I wanted the biaxial strain in the (001) plane at which Cs2TlBiBr6 (Fm-3m) has a minimum direct gap of 1.662 eV, to within 0.010 eV. To find it, I ran PBE in VASP. I have -2.25, -1.5, -0.75 and 0 % to choose from when setting up runs, and nothing in between.

At 0 % the result is 1.751 eV.

The next run uses -1.5 % and gives 1.567 eV. I chose it because the first run, made at the extreme setting, gave a result that was too high, so only settings on one side were left.

The linear estimate from the last two points is about -0.73 %. I ran the closest available setting, -0.75 %, and got 1.663 eV.

That is close enough to 1.662 eV, so I ended the search here.